# On the biaxial strain in the (010) plane required for a given maximum atomic spin moment of VWO4 (Pmn2_1)

This section seeks the biaxial strain in the (010) plane that brings the maximum atomic spin moment of VWO4 (Pmn2_1) to 1.73 μB within 0.01 μB, using a series of rSCAN calculations in VASP. These calculations start from structures that had already been relaxed with PBE. The set of settings at which calculations were possible is limited to -1.5, 0, +1.5 and +3 %.

The starting point is 0 %, for which the calculation returns 1.65 μB. The result falls short of the target, but one run alone does not show which way to move. A second run at -1.5 % gives 1.61 μB. Drawing a straight line through the two most recent results suggests about +3.0 %. The run is therefore made at +3 %, the nearest available setting, and yields 1.73 μB. The result is therefore within the tolerance, and the search concludes.